The goal is a density of 4.18 g/cm³ for VCuCl2F (P2/m), with a tolerance of 0.02 g/cm³. We vary the pressure and calculate each case with r2SCAN in GPAW. Not every setting can be computed. The runs are limited to 0, 1.5, 3, 4.5 and 6 GPa.

The first run, at 3 GPa, gives 3.99 g/cm³. Here the result is too low. Since pressure raises the density, we can tell where to look rather than guess. The next run uses 6 GPa, and it yields 4.17 g/cm³. We are now within the tolerance, and the search is complete.